### Finding a crystal with a set band gap among films that contain oxygen

This section searches 14 films that contain oxygen for a band gap of 2.72 eV, within 0.20 eV. Each candidate is calculated in turn with r2SCAN in VASP. The table shows the mean nearest-neighbour distance for each candidate. These values were obtained in earlier calculations.

| candidate | crystal structure | film | mean nearest-neighbour distance (Å) |
|---|---|---|---|
| GaInO3(11-20) | R3c | 10.5 Å | 1.940 |
| GeO2(001) | P4_12_12 | 10.8 Å | 1.722 |
| BeO(001) | P4_2/mnm | 13.4 Å | 1.589 |
| HfNbNO3(100) | P2_1 | 5.0 Å | 1.947 |
| TaAsO(010) | P2_1/c | 11.3 Å | 2.165 |
| PbO2(110) | rutile | 3.5 Å | 2.153 |
| GeSe2O6(010) | P2_1/c | 7.0 Å | 1.735 |
| SrSO3(010) | P2_1/m | 10.5 Å | 1.729 |
| CaAl2O4(010) | P2_1/m | 3.8 Å | 1.918 |
| MgGeO3(001) | Pnma | 7.4 Å | 1.896 |
| Zr2HfTiO8(010) | Cmmm | 10.3 Å | 1.988 |
| Cu2O(111) | Pn-3m | 4.9 Å | 1.831 |
| CdTiO3(10-11) | R-3 | 17.4 Å | 1.937 |
| SnSiO4(100) | Pmn2_1 | 4.4 Å | 1.729 |

For films that contain oxygen, earlier results link mean nearest-neighbour distance and band gap. A higher value of one mostly comes with a lower value of the other. The choice of candidates follows this.

The first candidate is CaAl2O4(010). Its band gap comes out as 4.31 eV. This is above the target. The next crystal is PbO2(110), whose mean nearest-neighbour distance of 2.153 Å is larger. It gives 0.00 eV. A linear estimate gives about 2.005 Å for the mean nearest-neighbour distance. Among the remaining crystals, Zr2HfTiO8(010) at 1.988 Å is nearest. It gives 1.89 eV. The value is below the target. The next candidate should have a smaller mean nearest-neighbour distance. CdTiO3(10-11) has 1.937 Å, and it gives 3.17 eV. A straight line through the last two results puts the target at a mean nearest-neighbour distance of about 1.955 Å. Among the remaining candidates, HfNbNO3(100) comes nearest, at 1.947 Å. It gives 2.71 eV. This value is close enough to the target. No further crystal is checked.